# Biaxial strain in the (0001) plane and the volume per atom of Ge (P6_3/mmc)

The biaxial strain in the (0001) plane required for Ge (P6_3/mmc) to have a volume per atom of 25.0 Å³, within a tolerance of 0.1 Å³, is found through a series of RPBE calculations in VASP. Calculations are available only at the settings -2.4, -1.2, 0, +1.2 and +2.4 %.

A first calculation at 0 % yields 24.5 Å³. Physical reasoning fixes the next step. The present value is too low, and stretching a crystal usually gives it more volume, so the search continues with +2.4 %, giving 25.5 Å³. A linear estimate from the last two results places the target near +1.2 %. The closest setting available, +1.2 %, yields 25.0 Å³. The setting +1.2 % satisfies the target, giving 25.0 Å³. In total, three runs were made.